Among 15 crystals that contain carbon, the one with a bulk modulus of 166 GPa, within 9 GPa, was sought. The bulk modulus was calculated for one candidate at a time with PBE in the unnamed code.

The volume per atom of each candidate, as known from earlier calculations, is listed in the following table.

```
candidate          volume per atom (Å³)
ZrNbCN (P4mm)                    11.797
Si2SnC5 (P3m1)                   11.091
Si2Ge2PbC (P3m1)                 19.161
TaCrC2 (P4/mmm)                  10.316
Si3PbC4 (P3m1)                   12.326
SiGe2Pb3C6 (P31m)                15.051
Si6GeSnC6 (R3m)                  12.453
Ge3C (P-6m2)                     18.036
Si3GeSnC3 (P3m1)                 14.335
Si7C (Pm)                        17.541
Si14Ge4SnC (P1)                  20.329
Fe4C (Pm-3m)                     10.632
Ag2CS3 (Cmc2_1)                  20.426
Si2SnC (Pmm2)                    17.718
TaVC2 (P4/mmm)                   10.263
```

For crystals that contain carbon, earlier results indicate that the bulk modulus is mostly lower where the volume per atom is larger. This was taken into account when the candidates were chosen. The calculation for ZrNbCN, taken first, gave 258 GPa. A crystal with a larger volume per atom was needed after this high value, and SiGe2Pb3C6, at 15.051 Å³, was calculated, giving 122 GPa. According to a linear estimate, a volume per atom of about 13.998 Å³ is required. The nearest candidate left is Si3GeSnC3, at 14.335 Å³, which gave 129 GPa. Too low a result led to the choice of a crystal with a smaller volume per atom, namely Si6GeSnC6 (12.453 Å³), which yielded 162 GPa. With this, the sought crystal was found after four runs in total.